# Search among crystals of three elements for a given effective electron mass

Which of 13 crystals of three elements has an effective electron mass of 0.10 mₑ, within 0.01 mₑ? We calculate the effective electron mass for one candidate at a time with AK13 in VASP 6.6.1. Before these calculations, all structures had been relaxed with HSE06.

Below is the band gap for each candidate. These values come from earlier calculations.

```
candidate       band gap (eV)
GaAlN2 (P3m1)            3.86
CaGe2O5 (C2/c)           3.84
CaPb2O5 (C2/c)           1.17
GaBiO3 (Cm)              3.55
InAlN2 (P3m1)            1.80
InAlSb2 (P3m1)           1.15
MgSiO3 (R-3)             8.06
MgSiO3 (Cmcm)            6.58
CaSn2O5 (C2/c)           2.89
CaSi2O5 (C2/c)           6.71
ZnGeO3 (R-3)             3.52
HgPbS2 (P-4m2)           1.43
AlInAs2 (P3m1)           1.65
```

The search relies on a rule for crystals of three elements. From earlier results, those with a larger band gap mostly show a larger effective electron mass.

The search begins with AlInAs2, which gives 0.14 mₑ. The result is above the target. Next is InAlSb2, whose band gap is smaller, at 1.15 eV. It gives 0.10 mₑ. The search is complete. This is the crystal it was looking for.